## A search of crystals that contain hafnium for a specified transverse speed of sound

We screen 11 crystals that contain hafnium for a transverse speed of sound of 2.4 km/s, allowing 0.1 km/s, with sequential PET-OMat-S calculations in UPET 0.3.1. Earlier calculations give the following values of volume per atom for the candidates.

| candidate | structure | volume per atom (Å³) |
|---|---|---|
| HfV3Co4 | Im-3m | 13.140 |
| HfTaVC2 | R3m | 12.635 |
| HfTi4N5 | I4/m | 10.097 |
| ScZrHf2 | Pmm2 | 22.909 |
| HfNbAlN3 | P3m1 | 10.516 |
| ZrHfNb2N4 | Pmc2_1 | 11.355 |
| Hf2FeAgO6 | R3 | 12.380 |
| Hf2NbC3 | Immm | 12.111 |
| ZrHf2TiC2N2 | P3m1 | 11.743 |
| ZrHf2MoO8 | P2 | 14.107 |
| Hf2TiCrN4 | P2/m | 10.506 |

The choice of candidates follows a trend seen in earlier results for crystals that contain hafnium. In these, a larger volume per atom usually comes with a lower transverse speed of sound. We start with ZrHf2TiC2N2 and obtain a transverse speed of sound of 3.7 km/s. This is too high, so we turn to a crystal with a larger volume per atom: ZrHf2MoO8, with a volume per atom of 14.107 Å³, gives 2.5 km/s. This crystal fulfils the criterion, which concludes the search.